Progress report: searching crystals of two elements for a chosen minimum direct gap

We are looking for a crystal among 10 crystals of two elements whose minimum direct gap is 5.6 eV, to within 0.3 eV. Each candidate is calculated with WC in GPAW, one after the other. The following table lists the mean atomic mass of each candidate, known before the search.

```
candidate            mean atomic mass (u)
Li2O (antifluorite)                  10.0
GeO2 (P4_12_12)                      34.9
Na3P (ReO3 type)                     25.0
SiGe3 (P-4m2)                        61.5
Si3Ge (R3m)                          39.2
CO2 (P4_12_12)                       14.7
SiO2 (P4_12_12)                      20.0
CrSi2 (P6_422)                       36.1
MgF2 (rutile)                        20.8
FeF2 (P4_2/mnm)                      31.3
```

For crystals of two elements, previous results suggest that the mean atomic mass and the minimum direct gap tend to move in opposite directions: a higher mean atomic mass mostly means a smaller minimum direct gap. The search makes use of this. We started with CO2, which gives 6.8 eV. Too high. We therefore moved to a higher mean atomic mass and took SiO2, with 20.0 u. It yields 5.6 eV. This crystal meets the target within the tolerance, so no further candidates were needed after two runs.